The aim is to find the thickness of a film with (100) faces at which the density of states near the Fermi level of TaMo2 (Fmmm) comes to 1.505 states/eV per atom, within 0.020 states/eV per atom. Calculations with PBEsol in the unnamed plane-wave code are used for this. Only the settings 4.8, 6.3, 7.9 and 9.5 Å are available for runs.

The initial run at 9.5 Å gives a value of 1.033 states/eV per atom. The first value, obtained at the extreme setting, falls short of the target. Only one side is left open, and the next run, with 6.3 Å, gives 1.345 states/eV per atom. The direction was correct but the distance insufficient, so 4.8 Å is tried next. It yields 1.504 states/eV per atom. Since this is within the tolerance, the search is closed, having taken three runs in total.